The task is to find, among 10 crystals that contain gallium, a crystal whose mean nearest-neighbour distance is 1.9904 Å. A deviation of 0.0200 Å is allowed. The calculations use PET-OMAD-S in UPET, one crystal after another. Each candidate comes with a known mean atomic mass, shown in the table.

```
candidate   structure  mean atomic mass (u)
Ga3In2N5          R3m                  50.9
Ga3As2P          Pmm2                  65.0
Ga2InBi3N6       P3m1                  80.4
GaInAs2          R-3m                  83.6
Li2Ga2Se3S         Cm                  52.8
GaAlAs2         P-4m2                  61.6
Ga5SbAs6         Pmm2                  76.7
Ga2CuIr       Heusler                  98.8
Ga4PN3           P3m1                  44.0
Ga2AsP           Ima2                  61.3
```

For crystals that contain gallium, earlier results link the two properties: a higher mean atomic mass mostly comes with a larger mean nearest-neighbour distance. This tells us which candidate to try.

We start with Ga5SbAs6. The result is 2.4755 Å.

The result lies above the target. So we turn to Ga4PN3, which has a lower mean atomic mass of 44.0 u. Its value is 1.9935 Å.

This crystal is the one we were looking for.